Search over pressure for a set Fermi velocity of ZnGeN2 (P-6m2)

Question: at which pressure does the Fermi velocity of ZnGeN2 (P-6m2) reach 4.02 ×10⁵ m/s, within 0.03 ×10⁵ m/s? Calculations with r2SCAN+D3(BJ) in VASP are used to find out. Before these calculations, all structures had been relaxed using PBE+D3(BJ). The available settings are 0, 4, 8 and 12 GPa, and no others can be run.

Beginning with 0 GPa, the value comes out at 3.35 ×10⁵ m/s. First run used the outermost setting, and the value was too low. That leaves settings on one side only. Next: 4 GPa, which gives 3.67 ×10⁵ m/s. A straight line through the last two runs reaches the target at about 8.4 GPa. The nearest available setting is 8 GPa, which gives 3.92 ×10⁵ m/s. Moving further in the same direction, to 12 GPa, gives 4.09 ×10⁵ m/s. Neither 8 GPa nor 12 GPa comes within the tolerance, though 4.02 ×10⁵ m/s lies between their results and no setting lies between them. Nearest: 12 GPa, with 4.09 ×10⁵ m/s. Drawing a straight line between the results gives about 10.4 GPa.